# Finding a target minimum direct gap in films that contain calcium

Which of 12 films that contain calcium has a minimum direct gap of 2.87 eV, within 0.20 eV? We calculate the minimum direct gap one candidate at a time with PBE in VASP 6.6.1. We already have the mean nearest-neighbour distance of every candidate from earlier calculations. The table shows them.

```
candidate	crystal structure	film	mean nearest-neighbour distance (Å)
CaO(001)	rock salt	4.8 Å	2.32
Ca2ClF3(111)	–	13 Å, Cl at the surface	2.45
CaClF(11-20)	P6_3/mmc	3.9 Å	2.39
SrCa2F6(110)	–	10 Å, F at the surface	2.40
CaV2O6(010)	C2/m	7.3 Å	1.76
CaMgC4(010)	Cm	3.7 Å	1.60
CaMg2Sb2(0001)	P-3m1	15.2 Å	2.91
CaTi2O5(010)	Pmmn	17.6 Å	1.89
CaZn2As2(10-11)	P-3m1	9.7 Å	2.58
Ca3Se2S(11-20)	P-6m2	6.1 Å	2.77
CaZn2Sb2(11-20)	P-3m1	6.7 Å	2.78
CaMgS2(001)	–	10 Å, Ca at the surface	2.61
```

We use a trend from earlier results for films that contain calcium: where the mean nearest-neighbour distance is larger, the minimum direct gap is mostly smaller. The search begins with CaZn2Sb2(11-20). The result is 0.68 eV. Too low. Next is CaO(001), whose mean nearest-neighbour distance is smaller, at 2.32 Å. The result is 2.57 eV. Below target. CaV2O6(010) has a smaller mean nearest-neighbour distance, 1.76 Å, and gives 2.90 eV. This crystal is the one we were looking for.